**Locating the share of In replaced by Ag at which CaIn2 (P6_3/mmc) reaches a set lattice parameter a**

We search for the share of In replaced by Ag that brings the lattice parameter a of CaIn2 (P6_3/mmc) to 4.9778 Å, allowing 0.0010 Å, using PET-OMat-S in UPET 0.3.1. Only the settings 0, 4.17, 8.33 and 25 % can be computed, and the search is restricted to them.

A first run at 0 % yields 4.9923 Å. Run one was made at the edge of the available settings. Its value was too high, which leaves settings on one side only. Setting 4.17 % comes next and gives 4.9773 Å. With this, the target is met and the search is complete. By interpolation, the setting for exactly 4.9778 Å lies near 4.03 %.